## Finding the biaxial strain in the (0001) plane that gives TaSe2 (R-3m) a chosen strain normal to the plane

This section finds the biaxial strain in the (0001) plane at which TaSe2 (R-3m) has a strain normal to the plane of 0.3 %, within 0.1 %. The runs use r2SCAN+D3(BJ) in GPAW. Values can be obtained at -1.6, -0.8, +0.8 and +1.6 %, but not in between.

A first run is made at +0.8 %. The result is -0.3 %. The next run uses -1.6 % and gives 0.7 %. This choice follows from the last result, which was too low, and from the fact that a crystal that is stretched in a plane usually gets thinner across it. By a linear estimate from the last two runs, the target lies at about -0.64 %. The next run is at -0.8 %, the closest setting. It gives 0.3 %. That is within the tolerance, so no further run is needed.